I ran PBE in Quantum ESPRESSO 7.5 to find the strain along [0001] under uniaxial stress at which Sc3InO6 (R3) reaches a minimum direct gap of 3.78 eV. The tolerance was 0.01 eV. The runs are limited to -3.6, -2.4, -1.2 and 0 %.

I started at 0 %. That gives 3.85 eV.

My first run sat at the very end of the available settings. Its value came out too high. So the search can only move in one direction. I ran -2.4 % next. The result is 3.77 eV.

That result meets the target within the tolerance. No further runs are needed.